The aim is to find the share of Cd replaced by Ga that brings the lattice parameter a of NaCd3 (Fm-3m) to 7.17 Å, with a tolerance of 0.02 Å. Runs were done with PBE in VASP. Apart from 0, 33.3, 66.7 and 100 %, no settings are accessible to the runs.

A first calculation was made at 33.3 %, giving 7.11 Å. The value is below the target. Since a single run does not show which way to go, a second one was made at 100 %, giving 6.84 Å. The last step went the wrong way, so 0 %, on the other side, is tried next. It gives 7.20 Å. The closest result is 7.20 Å, obtained with 0 %, and it is still outside the tolerance. The target of 7.17 Å lies between the results for 0 % and 33.3 %, which are neighbouring settings, so no further setting can be tried. Linear interpolation gives about 11 % as the point where the target would be reached.

For reference, the complete set of runs is given below, in the order in which they were performed.

```
share replaced (%),a (Å)
33.3,7.11
100,6.84
0,7.20
```